My question here is simple: what biaxial strain in the (001) plane brings the density of InCu6Sn (P4/mmm) to 9.148 g/cm³, give or take 0.008 g/cm³? To find out, I ran PBE+D3(BJ) calculations in CP2K. Only the following settings could be computed: -1, -0.5, 0, +0.5 and +1 %.

The first calculation, at 0 %, comes out at 9.081 g/cm³. So far the value was too low. It is well established that stretching a crystal usually lowers its density, so the next setting to try was −0.5 %, and it gave 9.123 g/cm³. The linear estimate from the last two runs is about −0.80 %. The nearest setting I can use is −1 %, which gives 9.162 g/cm³. Here the search comes up empty. The results for −1 % and −0.5 %, two neighbouring settings, lie on either side of the target of 9.148 g/cm³, but both fall outside the tolerance. −1 % is the closer, giving 9.162 g/cm³, and a straight line between the two reaches the target near −0.82 %.